### Screening crystals that contain strontium for a target volume per atom

For 10 crystals that contain strontium I look for a volume per atom of 10.4 Å³, allowing 0.7 Å³. The volume per atom is calculated in UPET with PET-OMAD-S, one candidate after another. I list the candidates with their mean atomic mass, which is known in advance.

| candidate | structure | mean atomic mass (u) |
|---|---|---|
| Sr2SnS4 | Ama2 | 60.3 |
| Sr2ZrTiO6 | P4/mcc | 41.0 |
| Sr3Al6InCd2Sb3 | P31m | 75.3 |
| Cs2Sr2Br3Cl3 | P-4m2 | 78.7 |
| Sr2SeS | P4/mmm | 71.6 |
| SrGa4 | Fmmm | 73.3 |
| Sr2SO | P4/mmm | 55.8 |
| SrTi2PbO6 | I-42m | 48.7 |
| BaSrZr2O6 | Amm2 | 50.3 |
| SrAl2SnO6 | P4/mmm | 35.6 |

Earlier results for crystals that contain strontium show that those with a higher mean atomic mass mostly have a larger volume per atom, and I use this to guide the choice. Beginning with Cs2Sr2Br3Cl3, I get 38.2 Å³. The value exceeds the target. Next comes SrAl2SnO6, with a lower mean atomic mass of 35.6 u, and it gives 10.2 Å³. This is the crystal I was looking for.